The target is a formation energy of 0.0329 eV/atom for Si3Ge4Sn (I-42m), within 0.0090 eV/atom. The setting to vary is share of Si replaced by Pb. Each run uses PET-OMAD-S in UPET. The settings at which a calculation may be performed are restricted to 0, 33.3, 66.7 and 100 %.

Start at 66.7 %. The result is 0.1665 eV/atom. The value is too high. With one run, the direction is open. A second run at 33.3 % yields 0.1048 eV/atom. The result came closer to the target. The next run moves further, to 0 %. It yields 0.0376 eV/atom. The target is 0.0329 eV/atom, and this is within the tolerance. We stop here.

All runs are collected in the table below. The order is the order of calculation.

| share replaced (%) | formation energy (eV/atom) |
|---|---|
| 66.7 | 0.1665 |
| 33.3 | 0.1048 |
| 0 | 0.0376 |